The question is at which biaxial strain in the (100) plane the maximum zone-centre phonon frequency without LO shift of KMgAs (P4/nmm) reaches 286.80 cm⁻¹, within 0.80 cm⁻¹. Calculations with PBE in VASP answer it. The permitted settings are -3, -1.5, 0, +1.5 and +3 %. Runs at other settings are not possible.

A first calculation at 0 % yields 289.18 cm⁻¹.

The result is too high. A second point is needed to find the direction. At +3 % the value is 281.84 cm⁻¹.

A straight line through the two latest points reaches the target at roughly +1.0 %. The setting +1.5 % comes closest. The run there gives 285.32 cm⁻¹.

Between 0 % and +1.5 % there is no further setting. Their results enclose the target of 286.80 cm⁻¹. Each misses the tolerance. The best available result is 285.32 cm⁻¹, from +1.5 %. Interpolating linearly gives about +0.9 % for the target.